To see at which share of In replaced by Al GaIn3TeSe3 (Cm) attains a mean nearest-neighbour distance of 2.53 Å, within 0.02 Å, we run a sequence of calculations with PBE+D3(BJ) in the unnamed plane-wave code. We should keep in mind that runs can only be made at the following settings: 0, 33.3, 66.7 and 100 %.

We begin at 100 % and obtain 2.49 Å. The first run used a setting at one end of the available range, and its value came out too low. Only settings on one side remain, so the next run uses 66.7 %. It gives 2.50 Å.

The last step went the right way but not far enough, so we go on to 33.3 %. This gives 2.59 Å. Here the search ends without a match. The settings 33.3 % and 66.7 % are neighbours, and the target of 2.53 Å falls between their results, but neither result lies within the tolerance. The closer of the two is 66.7 %, at 2.50 Å. A straight line between the two results would reach the target at about 56 %.